For BaTiO3 (R3m), we search for the biaxial strain in the (0001) plane that gives a band gap of 4.51 eV, within 0.03 eV, using G0W0@PBE as implemented in ABINIT. All crystal structures are relaxed beforehand with PBE. We compute this quantity only at -3, -1.5, 0, +1.5 and +3 %.

A first calculation at 0 % gives 4.30 eV.

The value falls short of the target. Since one run does not reveal the direction, we calculate a second point at +3 % and obtain 4.51 eV. With this value inside the tolerance around the target of 4.51 eV, the search concludes.